# Crystals that contain lead screened for a given minimum direct gap

The question is which of 15 crystals that contain lead has a minimum direct gap of 1.2 eV, within 0.1 eV. The minimum direct gap is calculated for one candidate at a time with PBE+D3(BJ) in Quantum ESPRESSO. Values of formation energy, known for each candidate from previous calculations, are summarised in the following table.

```json
[
  {"candidate": "MgPb3I8", "structure": "P2/m", "formation energy (eV/atom)": -1.04},
  {"candidate": "PbBi6Se10", "structure": "R-3m", "formation energy (eV/atom)": -0.42},
  {"candidate": "SnPbP2", "structure": "P3m1", "formation energy (eV/atom)": 0.11},
  {"candidate": "GePbCl6", "structure": "P312", "formation energy (eV/atom)": -1.02},
  {"candidate": "ZnPbTe2", "structure": "P6_3mc", "formation energy (eV/atom)": -0.16},
  {"candidate": "Cd2PbI6", "structure": "R3m", "formation energy (eV/atom)": -0.88},
  {"candidate": "ZnPbSe2", "structure": "R3m", "formation energy (eV/atom)": -0.36},
  {"candidate": "SiPbC2", "structure": "I-42d", "formation energy (eV/atom)": 0.60},
  {"candidate": "CdPbO2", "structure": "P2_1/m", "formation energy (eV/atom)": -0.93},
  {"candidate": "PbI2", "structure": "CdI2 type", "formation energy (eV/atom)": -0.95},
  {"candidate": "CaPbF4", "structure": "P4/nmm", "formation energy (eV/atom)": -2.99},
  {"candidate": "GePbBr6", "structure": "P312", "formation energy (eV/atom)": -0.82},
  {"candidate": "CdSi2PbO7", "structure": "C2", "formation energy (eV/atom)": -1.98},
  {"candidate": "SnPbP2", "structure": "R3m", "formation energy (eV/atom)": 0.12},
  {"candidate": "HgPbTeSe", "structure": "R3m", "formation energy (eV/atom)": -0.15}
]
```

Among crystals that contain lead, a higher formation energy has mostly been found together with a smaller minimum direct gap in earlier results. The choice of the next candidate was guided by this.

A first calculation for HgPbTeSe yields 0.4 eV. With the result below the target, GePbBr6 is calculated next, as its formation energy of -0.82 eV/atom is lower. This yields 1.2 eV. With this, the sought crystal is found, and no further candidates were calculated.